### Selection of a crystal by minimum direct gap among crystals of space group Cc

To identify a crystal with a minimum direct gap of 2.27 eV (tolerance 0.07 eV) among 12 crystals of space group Cc, candidates were calculated sequentially with PBE in CP2K.

Values of formation energy for each candidate, from earlier calculations, are listed below.

| candidate | formation energy (eV/atom) |
|---|---|
| ZrSi2N4 | −1.10 |
| YInTe3 | −0.88 |
| Lu4NbGaO10 | −3.03 |
| BiSbTe3 | −0.06 |
| ZnSnAsP | −0.19 |
| GaInTe3 | −0.42 |
| HfAu2S3 | −0.70 |
| NbBiO5 | −1.58 |
| SbPO5 | −1.20 |
| YMg2VO6 | −2.61 |
| Mg2ScVO6 | −2.63 |
| Zn4SnS6 | −0.54 |

The selection uses a trend from earlier results for crystals of space group Cc: where the formation energy is higher, the minimum direct gap is mostly smaller.

The search starts with ZnSnAsP, which gives 0.18 eV.

The result falls short of the target. The next candidate has a lower formation energy: YMg2VO6 (−2.61 eV/atom), which gives 2.26 eV.

This meets the target of 2.27 eV, so the search ends with this crystal after two runs.